**Searching among crystals of four elements for a chosen mean nearest-neighbour distance**

We seek a crystal with a mean nearest-neighbour distance of 2.605 Å, within 0.020 Å, among 9 crystals of four elements. Each candidate is calculated in turn with LAK, using VASP 6.6.1.

The candidates and their known mean atomic masses are listed below.

| candidate | structure | mean atomic mass (u) |
|---|---|---|
| Ba2NbInO6 | Fm-3m | 58 |
| BaSrPb2O6 | Imm2 | 74 |
| CaAg2IN | P4/mmm | 79 |
| HfSi2SnO8 | I-4m2 | 40 |
| KLaHf2O6 | I-42m | 63 |
| AlGaIn4As6 | Cm | 84 |
| SrTaSbO6 | F-43m | 54 |
| CsLuSeS | P2/m | 105 |
| MgZn2SeS2 | P3m1 | 50 |

In crystals of four elements, the mean nearest-neighbour distance has mostly increased with the mean atomic mass in earlier results. The search relies on this tendency when choosing candidates.

For the first candidate, CaAg2IN, the mean nearest-neighbour distance is 2.550 Å. Too low a value calls for a higher mean atomic mass. The candidate AlGaIn4As6, with 84 u, is calculated next and gives 2.596 Å. It meets the target of 2.605 Å within the tolerance. The search ends after two runs.